### In-plane Young's modulus among single layers

Here the candidates are 12 single layers, and the target is an in-plane Young's modulus of 25.50 N/m within 2.00 N/m. We compute it with MACE-MPA-0 in MACE for one crystal at a time.

Previous calculations have already given the mean nearest-neighbour distance of all candidates, summarised below.

| candidate | mean nearest-neighbour distance (Å) |
|---|---|
| Sb | 2.8879 |
| BiSbTe3 | 3.0765 |
| CrGaS2Br2 | 2.4624 |
| TaMoTe4 | 2.7729 |
| Tl2Se | 3.0724 |
| HfNbTe2SeS | 2.6501 |
| GeSnSe2S2 | 2.5441 |
| CuSnO2 | 2.0324 |
| Re2SeS3 | 2.4068 |
| VSeS | 2.4061 |
| BaIF | 3.0268 |
| ZrSnS4 | 2.5872 |

What we know from single layers is that a larger mean nearest-neighbour distance tends to come with a lower in-plane Young's modulus. The choice of candidates follows from this.

The first calculation, for GeSnSe2S2, gives 57.85 N/m. The value exceeds the target, so Sb, with a larger mean nearest-neighbour distance of 2.8879 Å, comes next and gives 26.34 N/m. This is the crystal that meets the target of 25.50 N/m, so the search is complete.